Objective: the pressure at which Ga7Te10 (R32) has a band gap of 1.571 eV, to within 0.010 eV. Method: HSE06@PBE as implemented in GPAW 26.7.0. Structural relaxation was performed with r2SCAN before the property calculations. Calculations are available only at the following settings: 0, 2, 4, 6 and 8 GPa.

Starting at 0 GPa, the calculation returns 1.597 eV. An extreme setting was tried first. Its result was too high, which leaves only the settings on one side of it. Of these, 2 GPa is run next and gives 1.570 eV. As this is within tolerance of the target value, no further runs are needed.